HgTe (zinc blende): which thickness of a film with (100) faces gives a band gap of 1.31 eV, to within 0.05 eV? Calculations with PBEsol in VASP 6.6.1 should answer this. The available settings are 4.6, 6.9, 9.2 and 11.5 Å. No runs are possible between or beyond them.

Began at 9.2 Å and got 0.61 eV. Since the value is too low and one run cannot show the trend, a run at 11.5 Å follows. It gives 0.37 eV. Since the last step went away from the target, the next run is at 4.6 Å, on the other side. It gives 1.30 eV. This is close enough to 1.31 eV, so the search ends here, after three runs.